# Finding the number of layers that gives HfSeS (P3m1) a target minimum direct gap

For HfSeS (P3m1), find the number of layers that gives a minimum direct gap of 1.550 eV, to within 0.020 eV. You compute each setting with vdW-DF-cx in SIESTA 5.4.2. All calculations use geometries relaxed beforehand with PBE+D3(BJ). You can run the calculation only at 1, 2, 3 and 5 layers.

The first run, at 2 layers, gives 1.429 eV. The result falls short of the target. A second run at 5 layers shows the direction and gives 1.103 eV. That step made things worse, so you turn back and try 1 layer, which yields 1.553 eV. This lies within the tolerance, so the search stops.